Matching a set maximum atomic spin moment among films that contain chromium

The task is to find, among 12 films that contain chromium, one whose maximum atomic spin moment is 2.041 μB within 0.090 μB. Calculations use PBE in GPAW, one crystal at a time.

For each candidate, the mean nearest-neighbour distance from earlier calculations is as follows.

| candidate | crystal structure | film | mean nearest-neighbour distance (Å) |
|---|---|---|---|
| CrFeBP(100) | Pmn2_1 | 6.8 Å | 2.1228 |
| CrGeTe2(100) | Pnnm | 10.2 Å | 2.7816 |
| CrS2(110) | I-42d | 5.4 Å | 2.3026 |
| Mn3Cr2Al5Ge5(100) | – | 10 Å, Cr at the surface | 2.5169 |
| CrSb(11-20) | NiAs type | 8.0 Å | 2.6914 |
| CrSi(11-20) | P6_3/mmc | 4.2 Å | 2.3385 |
| CrAs(010) | Pnma | 5.4 Å | 2.4500 |
| Nb3V2Cr(010) | – | 14 Å, Cr at the surface | 2.6224 |
| CrAu4(110) | I4/m | 4.6 Å | 2.7685 |
| MnCrB8(100) | C2/m | 5.4 Å | 1.7588 |
| Cr3SbP2(001) | – | 9 Å, Sb at the surface | 2.3728 |
| CrCuAsBr(11-20) | R3m | 5.6 Å | 2.3496 |

Among films that contain chromium, a larger mean nearest-neighbour distance has mostly gone with a larger maximum atomic spin moment in earlier results, and the choice follows this.

The search starts with CrGeTe2(100), which gives 3.477 μB. Too high, so next is CrS2(110), with its smaller mean nearest-neighbour distance (2.3026 Å). It comes out at 2.431 μB. A straight line through the last two results puts the target at a mean nearest-neighbour distance of about 2.1240 Å. Of those left, CrFeBP(100) comes nearest (2.1228 Å) and gives 2.098 μB. This is the crystal the search was for, and no further candidate is checked.